### Screening crystals of space group Pmmn for a target formation energy

Which of 14 crystals of space group Pmmn has a formation energy of -1.4934 eV/atom within 0.0700 eV/atom? Formation energy is calculated one candidate at a time with MACE-MPA-0 in MACE.

From previous calculations, the candidates have the following mean nearest-neighbour distances:

| candidate | mean nearest-neighbour distance (Å) |
|---|---|
| CaCu2O3 | 1.94 |
| Ni3Sb | 2.57 |
| ZrTiS4 | 2.43 |
| IrRu | 2.69 |
| ZrHfN2 | 2.27 |
| PtIr3 | 2.71 |
| Cs3CuGe4 | 2.96 |
| VPd4Si | 2.52 |
| TaNi3 | 2.54 |
| ZnCuO2 | 2.13 |
| Zn2SeS | 2.57 |
| MgTi2O5 | 1.87 |
| Hg2SeS | 2.80 |
| Cd2SeS | 2.76 |

In earlier results for crystals of space group Pmmn, mean nearest-neighbour distances and formation energies mostly rise together: a larger mean nearest-neighbour distance usually means a higher formation energy. This guides the choice.

Zn2SeS first. Its formation energy comes out as -0.4583 eV/atom. Above the target, so a smaller mean nearest-neighbour distance is tried next. ZnCuO2, at 2.13 Å, gives -0.9494 eV/atom. The value is above the target, so the next candidate has a smaller mean nearest-neighbour distance. This is CaCu2O3 (1.94 Å), which gives -1.5011 eV/atom. Match found after three runs: this crystal meets -1.4934 eV/atom within tolerance.